# Finding a crystal among films that contain iron that has the wanted density of states near the Fermi level

To find a density of states near the Fermi level of 1.2 states/eV per atom within 0.1 states/eV per atom among 8 films that contain iron, we calculated the candidates one at a time with LDA in the unnamed code. The table below lists the mean nearest-neighbour distance of each candidate, as found in earlier calculations.

```json
[
  {"candidate": "TiFe2(10-10)", "crystal structure": "P6_3/mmc", "film": "7.9 Å", "mean nearest-neighbour distance (Å)": 2.3733},
  {"candidate": "FeCo2Pt3(11-20)", "crystal structure": "–", "film": "8 Å, Fe at the surface", "mean nearest-neighbour distance (Å)": 2.5105},
  {"candidate": "FeCo2Pt(010)", "crystal structure": "C2/m", "film": "5.2 Å", "mean nearest-neighbour distance (Å)": 2.3737},
  {"candidate": "NaFeO2(11-20)", "crystal structure": "R-3m", "film": "5.7 Å", "mean nearest-neighbour distance (Å)": 1.9466},
  {"candidate": "Li2FeNiO4(100)", "crystal structure": "I-4m2", "film": "5.9 Å", "mean nearest-neighbour distance (Å)": 1.8806},
  {"candidate": "Fe3CoNiPt(11-20)", "crystal structure": "P3m1", "film": "4.0 Å", "mean nearest-neighbour distance (Å)": 2.3567},
  {"candidate": "Fe3CoB2(110)", "crystal structure": "Fmm2", "film": "5.3 Å", "mean nearest-neighbour distance (Å)": 2.0186},
  {"candidate": "FeSi(110)", "crystal structure": "CsCl type", "film": "5.8 Å", "mean nearest-neighbour distance (Å)": 2.3241}
]
```

The choice is guided by earlier results for films that contain iron, where the density of states near the Fermi level is mostly higher when the mean nearest-neighbour distance is larger. A first calculation for NaFeO2(11-20) gives a density of states near the Fermi level of 0.5 states/eV per atom. That is too low, so next comes a crystal with a larger mean nearest-neighbour distance: FeCo2Pt3(11-20), at 2.5105 Å. It gives 1.2 states/eV per atom. That fits, so the search stops with this crystal.